Screening crystals that contain selenium by mean nearest-neighbour distance

The aim is to find, among 11 crystals that contain selenium, one with a mean nearest-neighbour distance of 2.63 Å, give or take 0.01 Å. Candidates are calculated one by one with PET-OMat-S in UPET 0.3.1.

Here is the mean atomic mass of every candidate, which is known beforehand.

```
candidate             mean atomic mass (u)
MgZn2CdSeS3 (Cm)                        55
Ba2VAlSe6 (P4/mmm)                      83
V2SeS (P-6m2)                           53
Ge4SnTe3Se2 (I4mm)                      95
Zn4Hg2Te4SeS (C2)                      107
Cu2Se (antifluorite)                    69
Li2TaNbSe6 (P4/m)                       76
Hg8Te3Se4S (P3m1)                      146
Pb4TeSe2S (I4/mmm)                     143
ZnCdSnPb2Se5 (Cm)                      111
TiSn3Se4S4 (R3m)                        71
```

The choice is guided by a trend seen earlier for crystals that contain selenium: those with a higher mean atomic mass tend to have a larger mean nearest-neighbour distance. First up is Hg8Te3Se4S, which gives 2.73 Å. Too high, so the next pick has a lower mean atomic mass. That is Pb4TeSe2S, at 143 u, and it comes out at 3.05 Å. Contrary to the rule of thumb, Pb4TeSe2S moved the result away from the target. Other factors besides mean atomic mass are at work, so the search continues. To bring the value down, the next candidate has a lower mean atomic mass. This is Cu2Se at 69 u, giving 2.52 Å. A linear estimate from the last two results points to a mean atomic mass of about 84 u. The closest remaining candidate is Ba2VAlSe6 (83 u), which gives 2.71 Å. Using a linear estimate, a mean atomic mass of about 77 u should hit the target. The best match left is Li2TaNbSe6, with 76 u, and its result is 2.63 Å. This is the crystal we were looking for, found after five runs.